Which of the films that contain aluminium has the surface energy we are after?

In this example we search 9 films that contain aluminium for one with a surface energy of 1.097 J/m², within 0.030 J/m². Each candidate's surface energy is calculated in turn with EAM in LAMMPS. The table below lists the mean nearest-neighbour distance of each candidate, taken from earlier calculations.

| candidate | crystal structure | film | mean nearest-neighbour distance (Å) |
|---|---|---|---|
| Al5Ni(100) | Cmmm | 5.9 Å | 2.616 |
| Al2Cu2Pt(001) | C2/m | 8.9 Å | 2.581 |
| Al7Co(010) | C2/m | 4.3 Å | 2.609 |
| Al3Cu4(100) | C2/m | 12.7 Å | 2.555 |
| Al2Cu(001) | Immm | 8.3 Å | 2.607 |
| Al3CuAg(11-20) | P3m1 | 4.3 Å | 2.608 |
| MgAl2(0001) | CdI2 type | 7.2 Å | 2.918 |
| AlCu3Pt4(100) | I4/mmm | 9.9 Å | 2.602 |
| AlAg8(100) | I4/mmm | 12.8 Å | 2.836 |

We can use earlier results for films that contain aluminium here: those with a larger mean nearest-neighbour distance mostly have a lower surface energy, so this guides the choice. The first candidate is Al7Co(010). Its surface energy comes out as 1.481 J/m². We are above the target, so we go to Al5Ni(100), whose mean nearest-neighbour distance is larger at 2.616 Å. This gives 1.138 J/m². Too high. Following the rule of thumb, we move to a larger mean nearest-neighbour distance and try AlAg8(100) (2.836 Å), which gives 1.091 J/m². That is close enough to the target of 1.097 J/m², so the search ends with this crystal.